# Searching among sheets that contain tin for a given minimum direct gap

Among 10 sheets that contain tin, the aim is to find one whose minimum direct gap is 0.430 eV, within 0.100 eV. Each candidate is calculated in turn with r2SCAN using VASP. The candidates and their mean nearest-neighbour distance, as found in earlier calculations, are as follows.

| candidate | mean nearest-neighbour distance (Å) |
|---|---|
| SnPbBi4Te8 | 3.06 |
| SrSnI2F2 | 2.79 |
| CdSn3O4 | 2.16 |
| CdSnTe2 | 2.83 |
| GeSnBi4Se8 | 2.83 |
| ScSnSbTe4 | 3.01 |
| SnO2 | 2.10 |
| ScSnSbS4 | 2.68 |
| ScSnSbSe4 | 2.80 |
| ZrHfSn2S8 | 2.54 |

Earlier results for sheets that contain tin show that those with a larger mean nearest-neighbour distance mostly have a smaller minimum direct gap. This guides the choice of the next candidate.

For the first candidate, CdSn3O4, the result is 1.725 eV. To bring the value down, a crystal with a larger mean nearest-neighbour distance is chosen: ZrHfSn2S8, at 2.54 Å. It gives 1.905 eV. The result for ZrHfSn2S8 does not follow the rule of thumb and lies further from the target. Other factors besides the mean nearest-neighbour distance play a part, and the search goes on. Since the value is too high, the search turns to a larger mean nearest-neighbour distance, choosing SnPbBi4Te8 (3.06 Å). It gives 0.332 eV. This is the crystal the search was looking for, found after three runs.